# Setting the lattice parameter c of GaBN2 (R3m) by pressure

For GaBN2 (R3m), the pressure is varied until the lattice parameter c equals 14.049 Å within 0.010 Å. Each run is a PBEsol calculation in VASP. Only the settings 0, 5, 10 and 20 GPa can be run.

At 0 GPa, the first result is 14.287 Å. The current value is too high. Since pressure usually shortens the lattice parameters, the next run uses 5 GPa. It gives 14.221 Å. Drawing a straight line through the last two points puts the target near 18.0 GPa. The run at 20 GPa, the closest available setting, gives 14.051 Å. The target of 14.049 Å is met within tolerance, and the search stops here.